9 crystals that contain gallium are candidates. Target bulk modulus: 68.88 GPa, within 1.00 GPa. Each is calculated in turn with MACE-MPA-0 in MACE. Mean nearest-neighbour distance for each candidate, from earlier calculations:

```
candidate     structure  mean nearest-neighbour distance (Å)
Al2GaAs3             Cm                               2.4765
AlGaBi2              Cm                               2.7693
LiGaS2             P3m1                               2.2720
Al2Ga4SbAs4P         C2                               2.4603
GaInBi2            P3m1                               2.8193
VGaGeC             P3m1                               2.1518
GaAuBi2          P4/mmm                               3.2026
GaInBiAs             Cm                               2.6376
Ga5Sb2As2P           Cm                               2.4889
```

Earlier results for crystals that contain gallium show that those with a larger mean nearest-neighbour distance mostly have a lower bulk modulus. This guides the choice.

Run 1 is GaInBiAs, with bulk modulus at 41.24 GPa.

The result is too low, so VGaGeC follows, its mean nearest-neighbour distance smaller at 2.1518 Å. Result 79.87 GPa.

By a straight line through the last two points, the target lies near 2.2900 Å in mean nearest-neighbour distance. LiGaS2 (2.2720 Å) is nearest and gives 44.62 GPa.

For the wanted crystal, the search rule and the results so far give a mean nearest-neighbour distance between 2.1518 Å and 2.2720 Å. All untried candidates lie outside this range, so the search ends without a match. VGaGeC came closest, at 79.87 GPa.